Screening point defects in crystals that contain caesium by change in volume per atom

Target: a change in volume per atom of −2.334 %, give or take 0.200 %. Candidates: 10 point defects in crystals that contain caesium. Method: PET-OMAD-S in UPET, one crystal per run.

The table lists the distance to the site's neighbours of every candidate, taken from earlier calculations.

| candidate | crystal structure | defect | mean distance to neighbours (Å) |
|---|---|---|---|
| Cs2GeCS | P-6m2 | Sb-doped, cell of 35 atoms | 2.375 |
| Cs2YAgCl6 | Fm-3m | Cu-doped, cell of 40 atoms | 2.900 |
| CsRbSb2O6 | Fm-3m | 12.5% Sn | 2.106 |
| CsRb3 | Fm-3m | K-doped, cell of 32 atoms | 4.708 |
| CsGeBr3 | R3m | Ga-doped, cell of 35 atoms | 2.777 |
| CsH | rock salt | K-doped, cell of 54 atoms | 2.957 |
| CsCu4S3 | P4/mmm | 8.33% Cl | 2.807 |
| CsSi | I4_1/acd | Rb-doped, cell of 32 atoms | 3.777 |
| CsMo3Se3 | P6_3/m | Te-doped, cell of 28 atoms | 2.832 |
| CsBi2 | cubic Laves | Sb-doped, cell of 24 atoms | 3.365 |

Among point defects in crystals that contain caesium, a larger distance to the site's neighbours has mostly gone with a smaller change in volume per atom in earlier results, so the search uses that.

We start with Sb-doped CsBi2, which gives −0.711 %. Too high. So next a crystal with a larger distance to the site's neighbours: Rb-doped CsSi, whose distance to the site's neighbours is 3.777 Å. It gives −0.511 %. The rule of thumb fails for Rb-doped CsSi: its result moves away from the target. The distance to the site's neighbours is not the whole story, and we keep going. Since that is too high, we pick a crystal with a larger distance to the site's neighbours, namely K-doped CsRb3 at 4.708 Å. It gives −2.263 %. That settles it. This crystal is the one looked for.